Sought: the strain along [010] under uniaxial stress that brings the volume per atom of Ti4Si7Ge (C2) to 13.95 Å³, within 0.02 Å³. Each run uses PET-MAD-S 1.6 in UPET. Only the settings -3.6, -2.4, -1.2 and 0 % are available for calculation, and no values in between can be run.

A first run at 0 % yields 14.09 Å³.
It is known that stretching a crystal usually gives it more volume. Because the current value is too high, the next run used -1.2 % and obtained 13.95 Å³.
That result is within the tolerance, and the search stops after two runs.